Sought: the share of As replaced by Sb at which AlGa3In2As6 (Cm) has a volume per atom of 25.47 Å³, within 0.30 Å³. Calculations with PET-OMat-S in UPET 0.3.1. Runs are possible only at 0, 16.7, 66.7, 83.3 and 100 %.

At 66.7 %: 29.96 Å³. The result is too high, but a single run does not give the direction. At 0 %: 25.65 Å³. The search is complete after two runs, as this result lies within tolerance.